Search among sheets that contain hafnium for a given ionisation energy

Target for this search: an ionisation energy of 5.52 eV, within 0.04 eV, among 11 sheets that contain hafnium. The candidates are calculated one by one with LDA in GPAW 26.7.0.

The mean nearest-neighbour distance of each candidate is known from earlier calculations and is listed below.

<table>
<tr><th>candidate</th><th>form</th><th>mean nearest-neighbour distance (Å)</th></tr>
<tr><td>Hf2Se3S</td><td>single layer</td><td>2.57</td></tr>
<tr><td>HfO2</td><td>3 layers</td><td>2.08</td></tr>
<tr><td>Zr2HfSe6</td><td>single layer</td><td>2.64</td></tr>
<tr><td>ZrHfS4</td><td>single layer</td><td>2.51</td></tr>
<tr><td>ZrHfAs2I2</td><td>single layer</td><td>2.76</td></tr>
<tr><td>HfSe2</td><td>5 layers</td><td>2.63</td></tr>
<tr><td>Hf3Se5S</td><td>single layer</td><td>2.59</td></tr>
<tr><td>HfNb2MoSe4S4</td><td>single layer</td><td>2.47</td></tr>
<tr><td>ZrHf4S10</td><td>single layer</td><td>2.51</td></tr>
<tr><td>ZrHfSeS3</td><td>single layer</td><td>2.53</td></tr>
<tr><td>HfSeS</td><td>2 layers</td><td>2.55</td></tr>
</table>

For sheets that contain hafnium, previous results indicate that the ionisation energy is mostly lower when the mean nearest-neighbour distance is larger. This is used to order the candidates.

1. Starting with HfSeS, the result was 5.81 eV.
2. As the value is too high, the search moved to a larger mean nearest-neighbour distance, choosing Hf3Se5S (2.59 Å). The calculation gave 5.66 eV.
3. The result exceeds the target. The next candidate is therefore HfSe2, whose mean nearest-neighbour distance is larger at 2.63 Å. Its result was 5.52 eV.

The result matches the target of 5.52 eV, so this is the crystal that was looked for. The search took three runs.